Screening of crystals of the CdI2 type for a chosen density

Among 12 crystals of the CdI2 type, one with a density of 4.35 g/cm³ is sought. The tolerance is 0.10 g/cm³. Calculations use PBE+D3(BJ) in VASP and cover one candidate per run.

The mean atomic mass is available for all candidates. The table shows it.

```
candidate,mean atomic mass (u)
SiTe2,94
BaI2,130
CdCl2,61
CdI2,122
NbS2,52
ZrSe2,83
VBr2,70
NbTe2,116
NbSe2,84
TiBr2,69
VO2,28
SnSe2,92
```

The choice of candidates relies on earlier results for crystals of the CdI2 type. There, the density mostly rises with the mean atomic mass. Those with a higher mean atomic mass mostly have a higher density.

SiTe2 is calculated first. It gives 5.95 g/cm³.

Too high. The next pick is NbS2, whose mean atomic mass is lower, at 52 u. It gives 4.77 g/cm³.

Linear estimate: mean atomic mass of about 37 u. Nearest remaining candidate: VO2, at 28 u. Result: 4.25 g/cm³.

This crystal is the one sought. The search ends after three runs.